The question is at which pressure the density of InNiAu2Sn (P3m1) comes to 11.732 g/cm³, within 0.030 g/cm³. The runs use PET-MAD-S 1.6 in UPET 0.3.1. Only the settings 0, 1.5, 3 and 4.5 GPa can be computed.

First run at 0 GPa. Result: 11.526 g/cm³. The value is too low. We know that pressure raises the density. So we move to 3 GPa. The result is 11.905 g/cm³. A straight line through the last two runs reaches the target at about 1.6 GPa. The nearest available setting is 1.5 GPa. It gives 11.724 g/cm³. This matches 11.732 g/cm³ within the tolerance. The search stops after three runs.